For NiS (NiAs type), the lattice parameter c should reach 5.101 Å, give or take 0.008 Å. The setting varied is the pressure, and each run uses r2SCAN in the unnamed code. Runs are available only at the following settings: 0, 5, 10 and 15 GPa.

A first run at 0 GPa yields 5.214 Å.

Going to 5 GPa is the natural next step, because the value is too high and pressure usually shortens the lattice parameters. The run at 5 GPa gives 5.154 Å.

From a straight line through the two latest results, the target should be reached at roughly 9.4 GPa. At 10 GPa, the nearest setting available, the result is 5.103 Å.

The result lies within the tolerance, and the search is finished.